A maximum zone-centre phonon frequency without LO shift of 256.7 cm⁻¹, within 5.0 cm⁻¹, is sought among 9 crystals of space group P3m1. Candidates are calculated one after another with GFN1-xTB in tblite. The following table shows the volume per atom for each candidate, taken from earlier calculations.

```
candidate    volume per atom (Å³)
Al4Ga2SbAs5                  23.1
GaInAsP3                     22.7
Al5GaAs3P3                   21.7
Al6As5N                      20.0
In6As5N                      25.8
Ga5InSbAs5                   25.0
Ga6As5N                      22.1
SiGe5                        23.9
Si4GeSn                      23.9
```

In crystals of space group P3m1, the volume per atom and the maximum zone-centre phonon frequency without LO shift mostly move in opposite directions, as earlier results show. Those with a larger volume per atom thus tend to have a lower maximum zone-centre phonon frequency without LO shift. This guided the search.

The first candidate is Al5GaAs3P3. Its maximum zone-centre phonon frequency without LO shift is 430.7 cm⁻¹. This is too high. A crystal with a larger volume per atom is next. This is Ga5InSbAs5, with a volume per atom of 25.0 Å³. It gives 256.2 cm⁻¹. This crystal is therefore the one sought.